The aim is a mean nearest-neighbour distance of 1.755 Å for Mg2SiO4 (P-3m1), within 0.001 Å, and the strain along [0001] under uniaxial stress needed for it is determined by calculation (rigid-ion Morse, LAMMPS 22 Jul 2025). The choice of setting is confined to -1, 0, +1 and +2 %, as runs cannot be performed anywhere else.

A first run was made at +2 %, giving 1.759 Å. It is known that stretching a crystal usually moves its atoms apart. As the current value is too high, +1 % is chosen for the next run, and a value of 1.755 Å is obtained. This agrees with the target of 1.755 Å within the tolerance. The search is therefore completed, after two runs.